## Screening crystals of space group Amm2 by maximum zone-centre phonon frequency without LO shift

Which of 11 crystals of space group Amm2 has a maximum zone-centre phonon frequency without LO shift of 765.48 cm⁻¹, within 10.00 cm⁻¹? The maximum zone-centre phonon frequency without LO shift is calculated with PBEsol in VASP, one candidate at a time. Table: mean nearest-neighbour distance for each candidate, taken from earlier calculations.

```
candidate    mean nearest-neighbour distance (Å)
ZnHg3TeSe2S                                 2.57
MgZn2CdO4                                   1.99
Ba2TiSnO6                                   2.12
TiCrH                                       1.82
Ti3SiN2                                     2.08
NbInPb2O6                                   2.03
Al4PN3                                      1.96
Ni2Pd3PtSi3                                 2.36
AlGa2InP4                                   2.38
NbGaPb2O6                                   2.04
Zr2HfTiN2                                   2.17
```

Earlier results for crystals of space group Amm2 show that those with a larger mean nearest-neighbour distance mostly have a lower maximum zone-centre phonon frequency without LO shift. This guides the choice of the next candidate.

1. First comes AlGa2InP4, whose maximum zone-centre phonon frequency without LO shift is 413.29 cm⁻¹.
2. This is too low, so the next candidate has a smaller mean nearest-neighbour distance: Zr2HfTiN2, at 2.17 Å. It gives 573.03 cm⁻¹.
3. From a straight line through the two latest results, the target lies at a mean nearest-neighbour distance of roughly 1.92 Å. We take Al4PN3, with 1.96 Å, and obtain 662.29 cm⁻¹.
4. The result is too low. With a smaller mean nearest-neighbour distance of 1.82 Å, TiCrH is next and gives 1798.24 cm⁻¹.

Outcome of the search: no crystal found. The guiding rule, applied to the data collected, narrows the mean nearest-neighbour distance of the wanted crystal to the range from 1.82 Å to 1.96 Å. No candidate left untried has a mean nearest-neighbour distance inside it. Closest so far: Al4PN3, at 662.29 cm⁻¹.